This search goes through 13 crystals of space group P4/mmm that contain antimony looking for a density of 6.244 g/cm³ within 0.200 g/cm³. The density of each candidate comes from a separate PBE calculation in VASP 6.6.1.

For every candidate the mean atomic mass is known in advance, as shown here.

```
candidate  mean atomic mass (u)
Ba2TaSbO6                  67.3
GaPt6Sb                   170.2
Sr2VSbO6                   44.4
Sr2NbSbO6                  48.6
GaPb2SbO6                  70.2
LiSbS2                     48.2
Sb                        121.8
Li2BiSbS4                  59.1
InNi2Sb                    88.5
Sr2TaSbO6                  57.4
GeSb                       97.2
Cd2SbI                    118.4
AgSbSe2                    96.9
```

Previous results for crystals of space group P4/mmm that contain antimony show density mostly increasing with mean atomic mass, so the candidates are chosen with that in mind. The first candidate is Sr2NbSbO6, and its density comes out at 5.514 g/cm³. Below target. Going to a higher mean atomic mass, we calculate Sr2TaSbO6 (57.4 u) and get 6.435 g/cm³. The result lies within the tolerance, which makes this crystal the answer.